This search looks for the biaxial strain in the (001) plane that brings the minimum direct gap of CaCO3 (Pnma) to 4.663 eV within 0.007 eV. All runs use PBEsol in Quantum ESPRESSO 7.5. The available settings were limited to -1.6, -0.8, 0, +0.8 and +1.6 %.

At 0 %, the first run yields 4.751 eV. A second run at -0.8 % is needed, because the value is too high and one point alone does not show the direction. It gives 4.711 eV. Drawing a straight line through the last two results puts the target at about -1.76 %. Of the available settings, -1.6 % is nearest, and it gives 4.668 eV. With this value inside the tolerance, the search stops after three runs.